Finding the biaxial strain in the (0001) plane at which GaInAsN (P3m1) attains a chosen density

At what biaxial strain in the (0001) plane does GaInAsN (P3m1) reach a density of 5.862 g/cm³, within 0.009 g/cm³? I addressed this with a series of PET-MAD-S 1.6 calculations in UPET. Calculations can be carried out only at the following settings: 0, +0.8, +1.6 and +2.4 %.

My first run used 0 % and gave a value of 5.979 g/cm³. The value obtained so far was too high. Since stretching a crystal usually lowers its density, I chose +0.8 % as the next setting, which gave 5.921 g/cm³. A straight line through the last two runs reaches the target at about +1.61 %. The nearest available setting is +1.6 %, which gave 5.862 g/cm³. The result agrees with the target within the tolerance, and the search was complete after three runs.